**The effective hole mass of crystals of three elements: selection of a crystal with the wanted value**

The search covers 8 crystals of three elements, with a target effective hole mass of 2.5 mₑ and a tolerance of 0.1 mₑ. Calculations are made with r2SCAN+rVV10 in the unnamed plane-wave code, one candidate at a time. From previous calculations, the minimum direct gap is available for each candidate. These values are given below.

```json
[
  {"candidate": "GeBi2Te4 (R-3m)", "minimum direct gap (eV)": 0.88},
  {"candidate": "HfPtS4 (C2/m)", "minimum direct gap (eV)": 1.07},
  {"candidate": "Ba3Lu2O6 (I4/mmm)", "minimum direct gap (eV)": 2.85},
  {"candidate": "ZnPb2H6 (P2_1/c)", "minimum direct gap (eV)": 1.75},
  {"candidate": "ZnSeO4 (I4_1/a)", "minimum direct gap (eV)": 3.21},
  {"candidate": "ZrSi6C7 (R3m)", "minimum direct gap (eV)": 1.23},
  {"candidate": "H8C16S3 (P2_12_12_1)", "minimum direct gap (eV)": 3.04},
  {"candidate": "Sc2SnTe4 (R-3m)", "minimum direct gap (eV)": 0.83}
]
```

Earlier results for crystals of three elements show that those with a larger minimum direct gap mostly have a larger effective hole mass. This is used to guide the choice of candidates. The first candidate is ZnPb2H6, with an effective hole mass of 0.4 mₑ. Too low. A larger minimum direct gap is chosen next, that of ZnSeO4 (3.21 eV), which yields 2.5 mₑ. The crystal sought is thus identified after two runs.